## A search of crystals that contain lanthanum for a given formation energy

Among 11 crystals that contain lanthanum, one with a formation energy of −0.60 eV/atom, within 0.10 eV/atom, is sought. Calculations use PBEsol in VASP 6.6.1, one candidate per run.

Earlier calculations give the mean nearest-neighbour distance for each candidate:

| candidate | structure | mean nearest-neighbour distance (Å) |
|---|---|---|
| Li2La2Si2Sn | Cmc2_1 | 2.7599 |
| LaInRh2Pb | I4mm | 2.7697 |
| KLaTa2O6 | P4/mmm | 2.1620 |
| NaLaZr2O6 | Fm-3m | 2.2222 |
| La2AlRuO6 | R-3 | 2.0096 |
| La2TiSnO6 | R-3 | 2.0912 |
| LaCeRu2Sn2 | P-6m2 | 2.8700 |
| LaTiPb | P6_3/mmc | 3.0460 |
| La2AlAs3 | P-6m2 | 2.9034 |
| La2CrSnO6 | P4/mmm | 2.1085 |
| La4NiO8 | Cmmm | 2.0861 |

For crystals that contain lanthanum, earlier results link a larger mean nearest-neighbour distance to a higher formation energy in most cases. This trend guides which candidate comes next. La2AlRuO6 is calculated first and gives −2.82 eV/atom. The result is below target. Next is Li2La2Si2Sn, with a larger mean nearest-neighbour distance of 2.7599 Å, giving −0.61 eV/atom. The target is met within the tolerance, and this crystal ends the search.